I want the band gap of SiC (zinc blende) to come to 1.188 eV, within 0.006 eV, and I search for the biaxial strain in the (110) plane that achieves this with PBEsol+D3 calculations in SIESTA 5.4.2. Keep in mind that the calculations cover just 0, +0.5, +1 and +1.5 %. Values in between were not computed.

The first calculation is at +1.5 %. It gives 1.107 eV. Too low on the first run, at a setting that cannot be pushed further: so the remaining candidates all lie on one side. The next run uses +1 % and gives 1.148 eV. According to a linear estimate from the last two runs, about +0.51 % should hit the target. The nearest available choice is +0.5 %. It yields 1.190 eV. This meets the target of 1.188 eV within the tolerance, and the search stops.